Tuning of the volume per atom of Cd2HgS3 (P3m1) by share of S replaced by Se

Sought is the share of S replaced by Se at which Cd2HgS3 (P3m1) has a volume per atom of 25.489 Å³, within 0.200 Å³. Calculations with PBEsol in GPAW are used. Results can be obtained at 0, 16.7, 66.7, 83.3 and 100 % and at no intermediate or additional settings.

The first run, at 0 %, gives 24.937 Å³.

A result below the target was obtained at the very first setting, which lay at one end of the range. Only one direction was therefore left open, and 16.7 % was run next, giving 25.481 Å³. This is within the tolerance, and the search ends.